Which of 9 films that contain oxygen has a minimum direct gap of 1.66 eV, within 0.06 eV? I worked through them one at a time with PBEsol+D3 calculations in SIESTA 5.4.2. I collected the mean nearest-neighbour distance of the candidates from earlier calculations in this table:

| candidate | crystal structure | film | mean nearest-neighbour distance (Å) |
|---|---|---|---|
| In2Ge2O7(110) | C2/m | 10.6 Å | 1.8495 |
| GeO2(0001) | P3_121 | 9.4 Å | 1.7656 |
| In2O3(0001) | R-3c | 7.2 Å | 2.0829 |
| Zn2CdO3(100) | Cmc2_1 | 10.1 Å | 1.9623 |
| CdO(11-20) | wurtzite | 5.4 Å | 2.1413 |
| ZnO(110) | zinc blende | 8.1 Å | 1.9211 |
| LaAuO2(11-20) | R-3m | 5.8 Å | 2.0726 |
| K2Zn6O7(100) | P4_2/mnm | 10.8 Å | 2.0146 |
| Si2N2O(010) | Cmc2_1 | 11.1 Å | 1.6625 |

For films that contain oxygen, earlier results show that those with a larger mean nearest-neighbour distance mostly have a smaller minimum direct gap, so I used that to guide the choice.

I began with GeO2(0001). Its minimum direct gap comes out at 2.64 eV. This is too high, so a crystal with a larger mean nearest-neighbour distance is next: Zn2CdO3(100), with 1.9623 Å. It gives 1.05 eV. Linearly, the last two results point to a mean nearest-neighbour distance of about 1.8868 Å. The nearest remaining crystal is ZnO(110) with 1.9211 Å. It comes out at 1.46 eV. Fitting a straight line to the last two results, the target should be at a mean nearest-neighbour distance of roughly 1.9010 Å. The closest remaining candidate is In2Ge2O7(110) (1.8495 Å), which gives 1.63 eV. That matches 1.66 eV, so this is the crystal I was after, found in four runs.